Calculations with PBE+D3(BJ) in VASP determine the biaxial strain in the (0001) plane at which the density of TiTeSe (P-3m1) comes to 6.01 g/cm³, within 0.01 g/cm³. Runs can be performed at -2, -1, 0, +1 and +2 % and at no other setting.

A first run at 0 % yields 5.96 g/cm³. With the value too low and given that stretching a crystal usually lowers its density, the next run uses -1 %. It gives 6.01 g/cm³. The result is within the tolerance, so the search stops here, after two runs.